I tried to determine the pressure at which Bi2Sb2Te3Se3 (Cm) reaches a lattice parameter c of 7.296 Å, allowing a deviation of 0.008 Å. All runs were done with vdW-DF-C09 in SIESTA 5.4.2. The settings available to me were 0, 1.5, 3 and 4.5 GPa, and no others.

I began with a run at 0 GPa, which gave 7.353 Å. Because pressure usually shortens the lattice parameters, and my value was too high, I tried 1.5 GPa next and obtained 7.292 Å. Because this result is within the tolerance of the target, I did not need any further runs. If I interpolate between the runs, exactly 7.296 Å would be reached at about 1.40 GPa.